One of 11 crystals of space group C2/m that contain oxygen is to be found whose band gap is 2.497 eV, to within 0.200 eV. WC calculations in GPAW 26.7.0 treat one candidate at a time. All calculations use structures relaxed earlier with PBEsol.

The mean atomic mass of each candidate is already known:

```
candidate   mean atomic mass (u)
Y2Si2O7                       31
Al2Ga2SnO8                    34
La4AlCuO8                     55
ScAlO3                        24
MgNb2O6                       34
AlInO3                        38
ScGaCu2O4                     38
Mg4ZrHfO8                     35
HfTiSn2O8                     49
Ti3VO8                        27
Sr2RuSnO6                     49
```

For crystals of space group C2/m that contain oxygen, a higher mean atomic mass has mostly gone with a smaller band gap in earlier results, and the choice follows this. HfTiSn2O8 is calculated first and gives 2.016 eV. The value falls short of the target, so the choice moves to a lower mean atomic mass. AlInO3 (38 u) gives 2.482 eV. This crystal meets the target 2.497 eV, and the search ends.